The question was which of 12 crystals of space group I-4m2 had a Grüneisen parameter of 0.48, within 0.02. We calculated the Grüneisen parameter one candidate at a time, with PBEsol in VASP.

The shear modulus of every candidate was already known from earlier calculations. Here they are.

```
candidate   shear modulus (GPa)
Al2InSbAs2                31.09
BeCd2Te2S                 21.04
MgCd2Te2S                 13.52
Zn3Te2S                   26.37
In3As2N                   27.81
TiNiRuSi2                 75.36
Ga3SbP2                   42.60
Al2GaAsP2                 45.39
Mg2CdS3                   17.79
Zn2CdS3                   26.85
LaYV2O8                   41.46
ScTaO4                    55.40
```

We relied on a trend seen in crystals of space group I-4m2. Where the shear modulus was higher, the Grüneisen parameter was mostly larger too. The next candidate was picked on that basis.

1. LaYV2O8 was calculated first. The Grüneisen parameter was 0.60.
2. Too high. The next candidate needed a lower shear modulus. Al2InSbAs2 had 31.09 GPa and gave 0.56.
3. This was too high. We picked In3As2N, with a lower shear modulus of 27.81 GPa. The result was 0.69.
4. Against the rule of thumb, In3As2N took us further from the target. Clearly shear modulus was not the only factor. The search continued. As the result exceeds the target, the next candidate should have a lower shear modulus. Mg2CdS3, with 17.79 GPa, yields 0.48.

This crystal met the target of 0.48. The search ended.